The question addressed here is at which strain along [100] under uniaxial stress the transverse strain of Zn2Hg2SeS3 (Pmm2) equals -0.58 % to within 0.06 %. Calculations with SevenNet-l3i5+D3(BJ) in SevenNet 0.13.0 are used to answer it. The available runs are restricted to the settings -1.6, -0.8, +0.8 and +1.6 %.

At +0.8 %, the first run yields -0.30 %.

As the current value is too high and a crystal that is stretched in one direction usually shrinks across it, the search moves to +1.6 %. The result there is -0.59 %.

The result agrees with the target of -0.58 % within the tolerance, so no further run is needed.